We want to know at what thickness of a film with (010) faces the mean nearest-neighbour distance of Al2BAs3 (Imm2) comes to 2.2198 Å, give or take 0.0006 Å. To find out, we run PBEsol in VASP. The settings we are able to run are 5.7, 11.4, 17.1 and 22.8 Å, and no others.

We start at 5.7 Å and get 2.2451 Å. The first run used the setting at one end of the range, and its result was already too high. That leaves only the settings on one side, so the next run uses 17.1 Å, which gives 2.2212 Å. Still short of the target, though moving the right way. At 22.8 Å, further along, the result is 2.2197 Å. The result lies within the tolerance, which completes the search.